Films that contain silicon: selection by work function

For 14 films that contain silicon, the question is which one reaches a work function of 3.117 eV within 0.060 eV. One candidate after another is calculated with PBE, using Quantum ESPRESSO. Values of the mean nearest-neighbour distance, taken from earlier calculations, are shown for every candidate in the table.

| candidate | crystal structure | film | mean nearest-neighbour distance (Å) |
|---|---|---|---|
| CoNi3Si4(001) | P2_1/m | 7.7 Å | 2.285 |
| TaW2Si2Ge(010) | – | 8 Å, Ta at the surface | 2.672 |
| Si6SnPb(11-20) | R3m | 4.1 Å | 2.464 |
| Pd2SiGe(001) | P2_1/m | 18.9 Å | 2.469 |
| Ta3Si4Ge2(001) | C2 | 6.7 Å | 2.607 |
| Pt2SiGe(010) | P2_1/m | 7.3 Å | 2.414 |
| Mn2RuSi(110) | F-43m | 4.1 Å | 2.494 |
| Ca4AgAuSi2(010) | – | 8 Å, Au at the surface | 2.794 |
| TiSi2(100) | Fddd | 4.8 Å | 2.461 |
| NiMoSi(110) | half-Heusler | 4.0 Å | 2.350 |
| Nb2SiC(110) | P4/mmm | 7.3 Å | 2.285 |
| LaIr2Si2(100) | I4/mmm | 4.1 Å | 2.452 |
| ZrTaWSi2Ge(100) | – | 8 Å, Zr at the surface | 2.674 |
| TiNiSiGe(100) | Pmn2_1 | 3.9 Å | 2.426 |

Earlier results for films that contain silicon show that those with a larger mean nearest-neighbour distance mostly have a smaller work function, and this guides the choice. As a starting point, LaIr2Si2(100) is calculated, giving a work function of 4.059 eV. Because the last result is too high, TaW2Si2Ge(010) is chosen next for its larger mean nearest-neighbour distance, 2.672 Å. It yields 3.525 eV. A larger mean nearest-neighbour distance is needed after this high result, and Ca4AgAuSi2(010), at 2.794 Å, is calculated next, giving 2.897 eV. The value is below the target. Moving to a smaller mean nearest-neighbour distance, the search turns to ZrTaWSi2Ge(100) (2.674 Å), which gives 3.125 eV. This crystal is therefore the one sought, and the search ends.